The goal is a band gap of 0.480 eV, to within 0.020 eV, among 9 crystals that contain bismuth. Candidates are calculated one after another with r2SCAN+D3(BJ) in VASP. Structures were relaxed beforehand with PBE+D3(BJ). The mean atomic mass of each candidate, known beforehand, is listed below.

| candidate | mean atomic mass (u) |
|---|---|
| BiTe (P-3m1) | 168 |
| Bi2Sb2Te5S (Pm) | 133 |
| Bi2TeSe2 (R-3m) | 141 |
| CuBiCl4 (C2/m) | 69 |
| Bi2Sb2Te2Se3S (Pm) | 119 |
| Bi2Se3 (R-3m) | 131 |
| CuBiPCl (P3m1) | 85 |
| Bi2Sb2Te3S3 (R3m) | 114 |
| Bi5SbTe9 (Cm) | 154 |

Earlier results for crystals that contain bismuth show that those with a higher mean atomic mass mostly have a smaller band gap. This guides the choice of candidates.

The calculation for CuBiPCl, the first candidate, yields 0.778 eV.

The value exceeds the target, so the next candidate has a higher mean atomic mass. Bi2Sb2Te2Se3S, at 119 u, gives 0.286 eV.

Linear estimate: mean atomic mass ≈ 106 u. Closest remaining candidate: Bi2Sb2Te3S3, at 114 u. Result: 0.486 eV.

This crystal matches the target value 0.480 eV, so the search stops after three runs.